Which of 16 crystals of two elements comes to a band gap of 3.5 eV, within 0.4 eV, is found by calculating the candidates one after another with DD-RSH-CAM in VASP 6.6.1. These calculations start from structures that had already been relaxed, using HSE06+D3 rather than the method applied here. The mean atomic mass needs no new calculation, since it is known for every candidate. Here it is.

```json
[
  {"candidate": "SiS2", "structure": "CdI2 type", "mean atomic mass (u)": 30.7},
  {"candidate": "GeCl3", "structure": "R-3", "mean atomic mass (u)": 44.7},
  {"candidate": "AlS", "structure": "P6_3/mmc", "mean atomic mass (u)": 29.5},
  {"candidate": "CO2", "structure": "Pa-3", "mean atomic mass (u)": 14.7},
  {"candidate": "GeBr3", "structure": "R-3", "mean atomic mass (u)": 78.1},
  {"candidate": "HgI", "structure": "I4/mmm", "mean atomic mass (u)": 163.7},
  {"candidate": "InSe", "structure": "R3m", "mean atomic mass (u)": 96.9},
  {"candidate": "Se2C", "structure": "rutile", "mean atomic mass (u)": 56.7},
  {"candidate": "MoSe2", "structure": "R3m", "mean atomic mass (u)": 84.6},
  {"candidate": "WS2", "structure": "P6_3/mmc", "mean atomic mass (u)": 82.7},
  {"candidate": "CO2", "structure": "rutile", "mean atomic mass (u)": 14.7},
  {"candidate": "GeI3", "structure": "R-3", "mean atomic mass (u)": 113.3},
  {"candidate": "GaSe", "structure": "P6_3/mmc", "mean atomic mass (u)": 74.3},
  {"candidate": "WS2", "structure": "R3m", "mean atomic mass (u)": 82.7},
  {"candidate": "N2O", "structure": "Pnma", "mean atomic mass (u)": 14.7},
  {"candidate": "H4C5", "structure": "P2_1/c", "mean atomic mass (u)": 7.1}
]
```

Earlier results for crystals of two elements show that those with a higher mean atomic mass mostly have a smaller band gap. This trend guides the choice among the candidates.

For HgI, tried first, the band gap is 2.6 eV.

The last result lies below the target, which calls for a lower mean atomic mass. The candidate GeI3, at 113.3 u, yields 3.8 eV.

With this, the target of 3.5 eV is met within the tolerance, and the search among the crystals is over.